## Finding a crystal with a given band gap among crystals that contain arsenic

For 10 crystals that contain arsenic, the aim was to find one with a band gap of 3.903 eV, within 0.050 eV. The band gap was obtained one candidate at a time, with PBE+D3(BJ) in GPAW 26.7.0. The crystal structures had been relaxed with PBE before these calculations were made.

For each candidate, the mean atomic mass, which was known beforehand, is given in the following table.

```
candidate     structure  mean atomic mass (u)
GaIn2As2P          Imm2                  80.0
NaHg4As3         P4/mmm                 131.3
Ga2AsP           Pmn2_1                  61.3
GaSb2AsP2            Cm                  75.0
Be2SiGeAs4          I-4                  52.3
AlAsO4           P3_121                  27.7
AlGaIn2As2N2       Pmm2                  63.0
Al6SbAs3P2           Cm                  47.5
Al2GaInAs2N2       Cmm2                  52.0
In2AsN             P3m1                  79.6
```

Earlier results for crystals that contain arsenic show that those with a higher mean atomic mass mostly have a smaller band gap, and this was used to guide the choice of candidates.

The first candidate taken was AlGaIn2As2N2, and its band gap came out as 0.000 eV.

To bring the result up, AlAsO4 was taken next, as its mean atomic mass of 27.7 u is lower. It gave 3.928 eV.

The tolerance is met, so this is the crystal that was being looked for.